For Al3Ga2InP6 (Cm), the goal is a mean nearest-neighbour distance of 1.966 Å, with a tolerance of 0.020 Å. The setting to vary is the share of P replaced by N, and each run is a PBEsol calculation in VASP 6.6.1. The available runs cover 0, 16.7, 66.7, 83.3 and 100 % and nothing in between.

A first run at 100 % returns 1.916 Å. With the first run at an extreme setting already falling short, the search can move in one direction only. It continues with 83.3 % and obtains 1.973 Å. This result falls inside the tolerance, and the search stops here. By interpolation between the runs, the setting for exactly 1.966 Å is roughly 85.4 %.